The question is at which biaxial strain in the (001) plane the volume per atom of Ga2In4As3P3 (Cm) reaches 25.35 Å³, within 0.10 Å³. It is answered by calculations with PET-OMat-S+D3(BJ) in UPET 0.3.1. At settings other than -3, -1.5, 0, +1.5 and +3 %, no runs could be done.

At 0 %, the first calculation yields 25.10 Å³. The current result is too low, and stretching a crystal usually gives it more volume. This fixes the side on which the next setting is chosen. At +3 % the calculation gives 26.16 Å³.

The runs at 0 % and +3 % lie on either side of the target, and +1.5 % is chosen between them. The calculation gives 25.62 Å³. The settings 0 % and +1.5 % are adjacent, and the target of 25.35 Å³ lies between their results, but neither result falls within the tolerance. The closer of the two is 0 %, with 25.10 Å³. Linear interpolation between them reaches the target at about +0.7 %.